Target: a mean nearest-neighbour distance of 2.6206 Å for Mg2Ni (P6_222), within 0.0020 Å. Variable: biaxial strain in the (11-20) plane. Method: PET-OMat-S in UPET. The calculations can be done at -1.2, 0, +1.2 and +2.4 % and at no other setting.

First run: 0 %, giving 2.6365 Å. Because stretching a crystal usually moves its atoms apart and the current value is too high, the next setting to try is -1.2 %. This yields 2.6214 Å. The result is close enough to the target 2.6206 Å. No further run is needed.